Setting the share of Si replaced by W for a target lattice parameter a in SiC (zinc blende)

At which share of Si replaced by W does the lattice parameter a of SiC (zinc blende) reach 4.68 Å, to within 0.02 Å? Calculations with PBEsol in VASP answer the question. The available runs cover 0, 25, 75 and 100 % and nothing in between.

A first run at 75 % returns 4.60 Å. This falls short of the target, but with only one result the direction is unclear. A second run at 25 % gives 4.48 Å. The last change was in the wrong direction. A run at 100 %, on the other side, yields 4.67 Å. With the target reached within the tolerance, no further runs are needed. In total the search took three runs.